It is asked at which strain along [110] under uniaxial stress the longitudinal speed of sound of AlSb (zinc blende) reaches 4.62 km/s, within 0.01 km/s. The question is answered by calculations with PBEsol in Quantum ESPRESSO. The settings open to calculation are restricted to -3, -1.5, 0, +1.5 and +3 %.

A value of 4.68 km/s results from the first run, at 0 %. This value is too high. Since a single run does not show in which direction to proceed, a second run is made at +1.5 %. It gives 4.65 km/s.

From a straight line through the two most recent results, the target is expected at about +3.0 %. At +3 %, the closest setting available, 4.62 km/s is obtained. This is within the tolerance, and the search ends.